This section determines the biaxial strain in the (0001) plane at which the mean nearest-neighbour distance of Zn2Cd2SeS3 (P3m1) reaches 2.4176 Å, within 0.0030 Å. The question is answered by calculations with PET-OMAD-S in UPET 0.3.1. Results can be obtained at -3, -1.5, 0, +1.5 and +3 %, and at no other settings.

The first run, at +3 %, gives 2.4444 Å.

It is known that stretching a crystal usually moves its atoms apart. As the value at this stage is too high, the search proceeds to 0 %, which gives 2.4181 Å.

The result is therefore close enough to the target of 2.4176 Å, and the search ends after two runs.